### Finding the biaxial strain in the (001) plane that gives ZrHf2RuN4 (Pmmm) a desired strain normal to the plane

Suppose we need the strain normal to the plane of ZrHf2RuN4 (Pmmm) to be 1.4 %, within 0.1 %. Calculations with PET-MAD-S 1.6 in UPET tell us which biaxial strain in the (001) plane achieves this. Calculations are available only at the following settings: -1.6, -0.8, +0.8 and +1.6 %.

At +1.6 %, the first run gives -1.2 %.

The value so far is too low. Since a crystal that is stretched in a plane usually gets thinner across it, the next setting to try is -0.8 %, which gives 0.7 %.

From a linear estimate based on the last two runs, the target should be reached near -1.68 %. The closest setting we can use is -1.6 %, and it yields 1.4 %.

That is close enough to the target of 1.4 %, and the search stops.